# Screening crystals with the cubic perovskite structure for a target lattice parameter a

From a set of 8 crystals with the cubic perovskite structure, a crystal with a lattice parameter a of 4.1218 Å is sought, with a tolerance of 0.0200 Å. The lattice parameter a is computed for one candidate at a time using PBEsol+D4 in GPAW 26.7.0. For all candidates, the mean atomic mass is available in advance. The values are as follows.

```
candidate,mean atomic mass (u)
CsSnI3,126.46
BaPbO3,78.51
HfPbO3,86.74
KAlO3,22.82
BaTaO3,73.26
SrFeO3,38.29
PbZrO3,69.28
SrNbO3,45.70
```

Among crystals with the cubic perovskite structure, a higher mean atomic mass has mostly been found together with a larger lattice parameter a in earlier results, and the search is directed accordingly. Starting with KAlO3, the result obtained is 3.7991 Å. Being below the target, this result points to a crystal with a higher mean atomic mass. SrFeO3, whose mean atomic mass is 38.29 u, gives 3.7816 Å. For SrFeO3, the value departs from the target rather than approaching it. This indicates that other factors besides the mean atomic mass play a role. The search goes on. As the result is too low, a candidate with a higher mean atomic mass is taken next. For SrNbO3 (45.70 u), the calculation gives 3.9997 Å. This is too low, so a crystal with a higher mean atomic mass is chosen next: PbZrO3, with a mean atomic mass of 69.28 u. It gives 4.1192 Å. This is the crystal that was sought, and the search concludes here.